# Share of Si replaced by Ge needed for a chosen volume per atom in NiSi2 (fluorite)

At which share of Si replaced by Ge does the volume per atom of NiSi2 (fluorite) reach 13.858 Å³, within 0.100 Å³? We answer this with PET-OMAD-S calculations in UPET. The available settings are 0, 37.5, 50, 75 and 100 %. No other settings can be run.

The first run, at 0 %, gives 13.082 Å³. The first run used an end setting and gave a value that was too low. Only settings on one side remain. The next is 50 %, which gives 14.099 Å³. From the last two runs, a straight line hits the target at roughly 38 %. At 37.5 %, the closest setting, the result is 13.850 Å³. That matches 13.858 Å³ within the tolerance, and the search is done.

The table below lists all runs in the order they were made.

| share replaced (%) | volume per atom (Å³) |
|---|---|
| 0 | 13.082 |
| 50 | 14.099 |
| 37.5 | 13.850 |